# Which of the crystals that contain indium has the wanted band gap

RPBE calculations in SIESTA are run one candidate at a time to find which of 16 crystals that contain indium has a band gap of 1.01 eV, within 0.09 eV. The crystal structures had been relaxed with PBE before these calculations. Each candidate's mean atomic mass is known beforehand and shown in the table below.

```
candidate,mean atomic mass (u)
InRh (CsCl type),108.9
Al3GaIn2N6 (P31m),38.7
AlGa5In2N8 (P3m1),44.8
Ga3InN4 (P3m1),47.5
InTlSe2 (I4/mcm),119.3
Y3InN4 (R-3m),54.7
In2Ni (I4/mmm),96.1
Al2Ga2InSb5 (Cm),91.7
Sc5InN6 (C2/m),35.3
Al2GaIn3N6 (P3m1),46.0
Al2In4As3P3 (P3m1),69.2
ScInO3 (C2/m),41.6
Al2GaInO6 (Cm),33.5
In2Co (I4/mmm),96.2
Na2In2S3 (C2/m),53.1
YAl2In2N5 (Cm),44.3
```

For crystals that contain indium, earlier results indicate that the band gap is mostly smaller where the mean atomic mass is higher, which informs the choice of candidate.

For the first candidate, Na2In2S3, the result is 1.54 eV. Too high. Next comes Al2In4As3P3, whose mean atomic mass is higher at 69.2 u, and it gives 0.62 eV. A straight line through the last two results puts the target at a mean atomic mass of about 62.4 u. Of those left, Y3InN4 comes nearest (54.7 u), and it gives 0.98 eV. That value lies within the tolerance, and the search among crystals ends here after three runs.